This section finds the share of Ba replaced by Ca at which BaZrO3 (I4/mcm) has a mean nearest-neighbour distance of 2.1672 Å, within 0.0050 Å. The runs use PBEsol in Quantum ESPRESSO. Values can be obtained at 0, 25, 50, 75 and 100 %, but not in between.

The first run, at 100 %, gives 2.1480 Å. The opening run used the extreme setting at one end. Its result was too low. So the search moves inward to 75 %. This gives 2.1654 Å. This meets the target of 2.1672 Å within the tolerance. The search is complete.